The goal was to identify which of 9 crystals that contain zinc has a mean nearest-neighbour distance of 2.3879 Å to within 0.0100 Å. For this purpose, the mean nearest-neighbour distance was calculated with CHGNet 0.3.0 in the chgnet package, one candidate after another. For all candidates, the mean atomic mass is available in advance and is summarized below.

| candidate | mean atomic mass (u) |
|---|---|
| CdZnS2 (P-4m2) | 60.48 |
| ZnCu2GeSe4 (I-42m) | 72.62 |
| Cu2ZnSnS4 (I-4) | 54.93 |
| Zn2SeS (R3m) | 60.45 |
| ZnCr2S4 (spinel) | 42.52 |
| Cu2ZnSnS4 (I-42m) | 54.93 |
| ZnGeAsP (I2_12_12_1) | 60.98 |
| ZnGeN2 (P3m1) | 41.51 |
| Mg5Zn2O7 (R-3m) | 26.02 |

Among crystals that contain zinc, earlier results indicate that a higher mean atomic mass is mostly accompanied by a larger mean nearest-neighbour distance. This relation was used to select the next candidate.

1. The first candidate, CdZnS2, gives a mean nearest-neighbour distance of 2.4244 Å.
2. This is above the target, so we turned to a crystal with a lower mean atomic mass, namely Cu2ZnSnS4 (I-4) (54.93 u), which gives 2.3382 Å.
3. A straight line through the last two results puts the target at a mean atomic mass of about 58.13 u. Of the candidates left, Zn2SeS comes nearest, with 60.45 u. It gives 2.3886 Å.

This candidate is accordingly the crystal in question, which brought the search to an end.